The target is a band gap of 1.58 eV, within 0.08 eV. There are 8 crystals that contain germanium to choose from. Each is calculated in turn with DD-r2SCANH in VASP. The structures used here were relaxed with r2SCAN before these calculations were made.

The mean atomic mass is known for all candidates. It is listed below.

```json
[
  {"candidate": "Si3Ge2SnN8", "structure": "Cc", "mean atomic mass (u)": 33},
  {"candidate": "GeS2", "structure": "I-42d", "mean atomic mass (u)": 46},
  {"candidate": "Ca6GeO8", "structure": "Fm-3m", "mean atomic mass (u)": 29},
  {"candidate": "Hf3GeO8", "structure": "Cmmm", "mean atomic mass (u)": 61},
  {"candidate": "HfSi3Ge2N8", "structure": "Cc", "mean atomic mass (u)": 37},
  {"candidate": "GeN2", "structure": "Pa-3", "mean atomic mass (u)": 34},
  {"candidate": "ZrPtGe", "structure": "half-Heusler", "mean atomic mass (u)": 120},
  {"candidate": "HfGeO4", "structure": "Cmmm", "mean atomic mass (u)": 53}
]
```

Among crystals that contain germanium, a higher mean atomic mass mostly goes with a smaller band gap. This follows from earlier results and guides the search. The search begins with Hf3GeO8. Its band gap is 3.34 eV. Since the value is too high, we move to a higher mean atomic mass. The candidate is ZrPtGe (120 u), which gives 1.58 eV. This crystal is the one we looked for. The search ends here.